Adjustment of share of Bi replaced by In to reach the required volume per atom of AuBi (NiAs type)

For AuBi (NiAs type), the share of Bi replaced by In was sought at which the volume per atom equalled 24.72 Å³ to within 0.20 Å³. All runs used r2SCAN in the unnamed plane-wave code. No runs could be made outside the settings 0, 16.7, 50, 83.3 and 100 %.

The first run, at 50 %, gave 24.07 Å³. Too low. A further run at 16.7 % was made to establish the direction and returned 25.17 Å³. The search ended without a match. 16.7 % and 50 % were adjacent settings whose results bracketed 24.72 Å³, yet both fell outside the tolerance. 16.7 % came closest at 25.17 Å³, and a straight line between the two results reached the target at roughly 30 %.